The aim was to find which of 15 sheets that contain chlorine had a minimum direct gap of 4.531 eV, within 0.100 eV. The minimum direct gap was calculated for one candidate at a time with PBEsol in SIESTA. Values of the mean nearest-neighbour distance from earlier calculations are given below for all candidates.

| candidate | mean nearest-neighbour distance (Å) |
|---|---|
| Cd2Br3Cl | 2.7237 |
| MgCdCl4 | 2.5523 |
| LuInAsCl | 2.7844 |
| BiClO | 2.5761 |
| LuTlAsCl | 2.8041 |
| CaZnCl4 | 2.5231 |
| LiAlCl4 | 2.3538 |
| CaHgCl4 | 2.7022 |
| Zn2Br3Cl | 2.5589 |
| AlClO | 2.0200 |
| BiCl3 | 2.7442 |
| CaCdCl4 | 2.6595 |
| InCl3 | 2.5479 |
| AlCl3 | 2.3419 |
| YCl3 | 2.6227 |

Among sheets that contain chlorine, earlier results had shown that the minimum direct gap was mostly smaller where the mean nearest-neighbour distance was larger. The candidates were picked with this in mind.

The first candidate was BiCl3, with a minimum direct gap of 3.382 eV. Too low, so the search moved to a smaller mean nearest-neighbour distance, choosing CaZnCl4 at 2.5231 Å. It gave 4.593 eV. That result was within the tolerance, and the search among the crystals ended with this one.